The question is at which biaxial strain in the (001) plane the minimum direct gap of Na2PtH4 (I4/mmm) reaches 2.166 eV, within 0.007 eV. It is answered by PBEsol calculations in VASP. Only the settings -1, 0, +1 and +2 % can be used for the runs.

First, 0 % is tried. This gives 2.074 eV.

This is too low, and with one run it is not yet known which way to go. A second run is made at +2 %, giving 2.161 eV. With this, the target of 2.166 eV is met within the tolerance, and the search is ended.